We ask at which pressure the density of ThAu2 (P6/mmm) reaches 15.85 g/cm³, within 0.04 g/cm³. We answer this with AM05 calculations in VASP. Calculations are available only at 0, 1.5, 3, 4.5 and 6 GPa.

We begin with 4.5 GPa, which gives 16.45 g/cm³. The result to date is too high. The next step follows from the fact that pressure raises the density. Setting 1.5 GPa gives 16.07 g/cm³.

A linear estimate from the last two runs points to about -0.2 GPa. We run the closest available setting, 0 GPa. This yields 15.87 g/cm³. At 0 GPa, we obtain 15.87 g/cm³. This satisfies the target of 15.85 g/cm³.